This search sought the strain along [0001] under uniaxial stress giving SiO2 (P6_222) a transverse strain of 0.7 %, within 0.1 %. All runs used non-SCC DFTB with DFTB+. Runs were possible only at -1.6, -0.8, +0.8 and +1.6 %.

Run 1 was made at +0.8 % and gave -0.4 %. The last value came out too low. As a crystal that is stretched in one direction usually shrinks across it, the appropriate side was clear, and -0.8 % produced 0.3 %. From a straight line through the last two points, the target lay at about -1.71 %. A run at the nearest available setting, -1.6 %, returned 0.7 %. The result fell inside the tolerance, so no further runs were made. The search took three runs.